### Screening of crystals of space group P3m1 by effective electron mass

The question addressed was which of 9 crystals of space group P3m1 would have an effective electron mass of 0.28 mₑ with a tolerance of 0.03 mₑ. Calculations with MS2 in VASP 6.6.1 were performed on one candidate at a time. These calculations were performed on structures relaxed in advance with PBEsol. Previously calculated values of the band gap for the candidates were as follows.

```
candidate   band gap (eV)
HfTiSi2C4           1.141
MgGeN2              0.320
ScInN2              1.475
AlGa4InN6           1.101
AlInSbP             0.476
AlGaIn2N4           0.502
Hf2TiSnO8           4.102
TiSiSn2O8           3.411
AlIn2SbAs2          0.296
```

The choice of candidates was guided by earlier results for crystals of space group P3m1, in which the effective electron mass was mostly larger where the band gap was larger.

The first candidate was Hf2TiSnO8, whose effective electron mass came out as 1.11 mₑ. As the value exceeded the target, the next candidate was AlGa4InN6, whose band gap was smaller at 1.101 eV. The result was 0.16 mₑ. A straight line through the last two results put the target at a band gap of about 1.480 eV. Of the candidates left, ScInN2 came nearest, at 1.475 eV, and it gave 0.19 mₑ. The value lay below the target, so the search moved to a larger band gap. For TiSiSn2O8, with 3.411 eV, the calculation gave 0.78 mₑ. The search, which comprised four runs in total, did not produce the wanted crystal. Its guiding rule and the results obtained up to that point required a band gap from 1.475 eV to 3.411 eV, and no remaining candidate met this condition. The nearest result, 0.19 mₑ, belonged to ScInN2.